# Finding the biaxial strain in the (001) plane at which Hf2TiCN2 (Imm2) has the mean nearest-neighbour distance we want

Take Hf2TiCN2 (Imm2). We change its biaxial strain in the (001) plane until the mean nearest-neighbour distance is 2.2154 Å, within 0.0004 Å. The calculations are SevenNet-0, done in SevenNet 0.13.0. Nothing between the listed points is computed. The available settings are 0, +0.75, +1.5 and +2.25 %.

The first run is at 0 %. It gives 2.2126 Å. The value came out too low. What we know is that stretching a crystal usually moves its atoms apart. So +1.5 % is the sensible next step. It gives 2.2182 Å.

From a straight line through the last two runs, the target sits at roughly +0.75 %. Running at +0.75 %, the closest option, gives 2.2152 Å. This is close enough to 2.2154 Å. We are done, after three runs.